The question here is which pressure brings the band gap of GeO2 (Pa-3) to 1.48 eV within 0.03 eV, and we address it with TPSS in VASP. The calculations start from structures that had already been relaxed with PBEsol. Only the settings 0, 3, 6 and 12 GPa were available for the calculations, and any answer must be drawn from them.

At 0 GPa, the initial run gives 1.33 eV. With the first run at a limit of the range and its value too low, the search could move in one direction only. It turned next to 3 GPa, and the result was 1.47 eV. This lies within the tolerance, so the search ends here.